## Identifying a crystal with the required band gap among crystals of space group P3m1 that contain sulfur

Among 12 crystals of space group P3m1 that contain sulfur, which one has a band gap of 2.61 eV, to within 0.08 eV? Candidates are calculated one after the other with HSE06 in the unnamed plane-wave code. The geometries were taken from an earlier relaxation carried out with PBE. The known values of mean atomic mass for the candidates are given below.

```
candidate      mean atomic mass (u)
Mg2Zn4Se5S                    61.42
Zn3TeS2                       64.64
Cd3TeS2                       88.16
MgZn3Se2S2                    55.31
Hg3TeS2                      132.25
Mg2Zn3CdSe5S                  65.34
Mg2Zn2Cd2Se5S                 69.26
ZnHgSeS                       94.25
Mg3SeS2                       36.00
CaTiSO2                       30.40
MgZnSeS                       50.18
Mg3TeS2                       44.11
```

In earlier results for crystals of space group P3m1 that contain sulfur, those with a higher mean atomic mass have mostly shown a smaller band gap. The search makes use of this relation when selecting candidates.

The first calculation is carried out for Mg3SeS2 and yields a band gap of 3.60 eV.

As the result is too high, a candidate with a higher mean atomic mass is taken next. For Zn3TeS2 (64.64 u), the calculation gives 1.17 eV.

On a linear estimate from the last two results, the target corresponds to a mean atomic mass of about 47.67 u. The candidate nearest to this is MgZnSeS, at 50.18 u, and the calculation gives 2.76 eV.

From the last two results, a linear estimate indicates a mean atomic mass of approximately 51.54 u. The next candidate is therefore MgZn3Se2S2 (55.31 u), with the result 2.55 eV.

With this result the search is complete after four runs. The crystal matches 2.61 eV within the tolerance.